RbYS2 (R-3m): the pressure required for a specified volume per atom

To locate the pressure giving a volume per atom of 26.1 Å³ (within 0.1 Å³) for RbYS2 (R-3m), a series of PET-OMAD-S calculations was run in UPET. The grid of settings comprised 0, 0.5, 1 and 2 GPa only.

Starting at 0 GPa, we obtained 26.4 Å³. The result was too high. It is known that pressure lowers the volume per atom. The search therefore moved to 0.5 GPa, and this run gave 26.1 Å³. This agreed with the target of 26.1 Å³ within the tolerance, and no more runs were needed after two runs.